This section determines the pressure for which Co8SiGe3 (Imm2) attains a lattice parameter b of 9.535 Å, to within 0.010 Å, using LDA calculations in SIESTA 5.4.2. The calculations are possible at the settings 0, 4, 8 and 16 GPa and at no others.

The first calculation, at 8 GPa, gives 9.628 Å. So far the value is too high. Since pressure usually shortens the lattice parameters, the next setting should lie on the side that corrects this, and 16 GPa was chosen. It gave 9.531 Å. With this result the target of 9.535 Å is met within the tolerance, and the search ends.